### Finding a crystal with a given effective hole mass among crystals that contain sulfur

Calculations with PBE+D3 (SIESTA) were run on one candidate after the other to find which of 12 crystals that contain sulfur has an effective hole mass of 0.73 mₑ, with a tolerance of 0.02 mₑ. All crystal structures were relaxed beforehand with PBE+D3(BJ). Listed below is the minimum direct gap for each candidate, as known from earlier calculations.

```
candidate    structure  minimum direct gap (eV)
Ga8Te3Se3S2         Pm                    0.590
In2SeS            P3m1                    0.570
Ga4TeSe2S          R3m                    0.620
Ga3InS4           P3m1                    1.254
AlInS3              Cm                    1.939
Ga5InSe4S2          Cm                    0.911
Hg3SeS2             C2                    0.928
GaIn3S4             Cm                    0.899
Ga6SeS5             Cm                    1.373
Ga3In3Se4S2         Cm                    0.651
GaInSeS           P3m1                    0.724
Ga8Se7S           P3m1                    0.896
```

Among crystals that contain sulfur, a larger minimum direct gap has mostly gone with a larger effective hole mass in earlier results, and the choice of candidates follows this trend.

To begin, Ga8Se7S is taken, giving an effective hole mass of 0.24 mₑ. Since the value is below the target, the next choice is Ga3InS4, whose minimum direct gap is larger at 1.254 eV. The result is 0.40 mₑ. Since the value falls short, a candidate with a larger minimum direct gap comes next. That is Ga6SeS5 (1.373 eV), which gives 0.36 mₑ. The result for Ga6SeS5 moved away from the target, contrary to the rule of thumb, so the minimum direct gap is evidently not all that counts. Since the value falls short, a candidate with a larger minimum direct gap comes next. That is AlInS3 (1.939 eV), which gives 0.74 mₑ. Because this result lies within the tolerance, this crystal is the one sought, identified after four runs.